## Finding the strain along [010] under uniaxial stress that gives FeNiB2 (Amm2) a chosen Fermi velocity

Which strain along [010] under uniaxial stress gives FeNiB2 (Amm2) a Fermi velocity of 2.631 ×10⁵ m/s? A result within 0.010 ×10⁵ m/s counts as a hit. Runs are made with AM05 in VASP. The crystal structures were relaxed beforehand with PBEsol. The calculations can be done only at -2, -1, 0, +1 and +2 %.

The first run is at 0 %. It gives 2.751 ×10⁵ m/s.

The result is above the target. We do not yet know the direction. A second run at +1 % gives 2.804 ×10⁵ m/s.

A straight line through the last two runs reaches the target at about -2.3 %. The nearest available setting is -2 %. It gives 2.636 ×10⁵ m/s.

The value lies within the tolerance. We stop after three runs.